We look for the biaxial strain in the (11-20) plane that brings the mean nearest-neighbour distance of Sc5PN4 (R-3m) to 2.290 Å within 0.001 Å, using MACE-MPA-0 in MACE 0.3.16. The set of possible settings consists of 0, +1.5, +3 and +4.5 % and nothing in between.

A first run at 0 % returns 2.279 Å.

The current result is too low. We use the fact that stretching a crystal usually moves its atoms apart and choose +3 % as the next setting. This run gives 2.287 Å.

Through the last two results, a straight line hits the target near +4.1 %. At +4.5 %, the nearest setting we can use, we get 2.290 Å.

That is close enough to the target 2.290 Å, and the search ends. It takes three runs in total.